The question is which of 12 sheets that contain tungsten has an electron affinity of 3.82 eV, to within 0.06 eV. The electron affinity is calculated for one candidate at a time with rVV10 in the unnamed plane-wave code.

The mean nearest-neighbour distance of each candidate is known from earlier calculations:

```
candidate	form	mean nearest-neighbour distance (Å)
WTeSe	2 layers	2.6453
ZnWO4	3 layers	1.8676
WTe2	single layer	2.7665
WMoSe4	2 layers	2.5685
WMoTe4	single layer	2.7639
HfW2O8	single layer	1.8118
Ag2WSe4	single layer	2.4789
WMoO6	2 layers	1.7906
W2MoS6	single layer	2.4354
WMoTe3S	2 layers	2.5985
WMoTe2S2	single layer	2.5434
WSe2	3 layers	2.5730
```

As a guide: in earlier results for sheets that contain tungsten, a larger mean nearest-neighbour distance usually came with a smaller electron affinity. Starting with WMoO6: 7.55 eV. Above target, hence a candidate with a larger mean nearest-neighbour distance: WMoTe4, with 2.7639 Å, giving 3.90 eV. Since that is too high, WTe2 is run next for its larger mean nearest-neighbour distance (2.7665 Å). It gives 3.80 eV. This is the crystal we were looking for, so the search stops here.